The volume per atom of MgZn4O5 (P3m1) depends on the biaxial strain in the (0001) plane, and the task is to find the setting at which it equals 11.743 Å³ within 0.010 Å³. All calculations use PBEsol in VASP 6.6.1. It should be kept in mind that the runs are restricted to the settings -1, -0.5, 0, +0.5 and +1 %.

The first calculation, at 0 %, gives 11.856 Å³.

Stretching a crystal usually gives it more volume, as is known from physics. With the current value too high, this fixes the side on which the next setting lies, and -1 % was therefore run. Its result was 11.742 Å³.

With this result the target of 11.743 Å³ is met within the tolerance, and the search ends.